**Which biaxial strain in the (10-10) plane gives Li4ZnIn2Co (R3m) the wanted strain normal to the plane**

This search looks for the biaxial strain in the (10-10) plane at which the strain normal to the plane of Li4ZnIn2Co (R3m) comes to -0.490 %, within 0.100 %, using PBEsol in the unnamed code. The search is limited to the settings -1.6, -0.8, +0.8 and +1.6 %.

At -1.6 %, the first calculation yields 0.987 %. The current result is too high, and a crystal that is stretched in a plane usually gets thinner across it. The next run therefore uses +0.8 % and yields -0.469 %. With the result inside the tolerance around the target of -0.490 %, the search finishes after two runs.